Target: a lattice parameter b of 6.704 Å ± 0.040 Å for GaS (single layer), by adjusting the share of S replaced by Te. Calculations: PW91, GPAW. Runs are only possible at the settings 0, 25, 50, 75 and 100 %.

At 25 %, the calculation gives 6.489 Å. The value is too low. With a single point the direction is unclear, so we try 50 %, which gives 6.680 Å. That is close enough to the target of 6.704 Å, and no further runs are needed.